Using PBEsol in VASP 6.6.1, we search for the shear strain between [001] and [100] that gives HfTiGe2 (Amm2) a Fermi velocity of 4.086 ×10⁵ m/s, within 0.020 ×10⁵ m/s. At settings other than 0, +1.5, +3 and +4.5 %, no runs could be done.

The first run, at +4.5 %, gives 3.720 ×10⁵ m/s.

With the first run at the limit of the range and its value too low, only the settings on the far side were left to try. +3 % came next and gave 3.848 ×10⁵ m/s.

From a straight line through the last two runs, the target should be reached near +0.2 %. The run at 0 %, the nearest available setting, gives 4.077 ×10⁵ m/s.

The difference from the target is within the tolerance, and the search was complete after three runs.

The following table gives every run from this section in the order of calculation.

| strain (%) | mean Fermi velocity (×10⁵ m/s) |
|---|---|
| 4.5 | 3.720 |
| 3 | 3.848 |
| 0 | 4.077 |